### Computational search for a given minimum direct gap in crystals of three elements

MS-PBEl calculations in VASP 6.6.1 are used to identify, among 14 crystals of three elements, a crystal whose minimum direct gap equals 0.8 eV within 0.1 eV. One candidate is calculated at a time. The volume per atom of each candidate, as known from earlier calculations, is listed in the following table.

```
candidate  structure  volume per atom (Å³)
GaB2P3          Imm2                 14.20
Cd2TeSe        P-4m2                 32.43
Hf3SnO8         Immm                 12.54
MgZn4Te5       I-4m2                 30.03
MgSiSe3          R-3                 21.48
Al4Sb3As        Amm2                 28.31
TiGeO4         I-4m2                 11.25
MgCdS2        P4/mmm                 19.47
GaCuS2         I-42d                 18.92
HfTiO4         I-4m2                 12.85
ZnCd3Se4       P-43m                 27.86
Be2TeSe        P-4m2                 20.05
AgInTe2        I-42d                 34.01
GaCuSe2        I-42d                 22.17
```

Earlier results for crystals of three elements show that a larger volume per atom mostly goes with a smaller minimum direct gap, and this trend is used to guide the choice of candidates.

A value of 3.1 eV is obtained for Hf3SnO8, the first candidate.

The value exceeds the target, so a candidate with a larger volume per atom is chosen. For MgZn4Te5 (30.03 Å³), 1.6 eV is obtained.

A larger volume per atom is sought next because the value is too high, and AgInTe2, with a volume per atom of 34.01 Å³, gives 0.2 eV.

From a straight line through the two most recent results, a volume per atom of about 32.30 Å³ is expected to meet the target. Cd2TeSe (32.43 Å³) comes closest among those left and gives 0.7 eV.

This result is within the tolerance, so this crystal was identified as the one sought.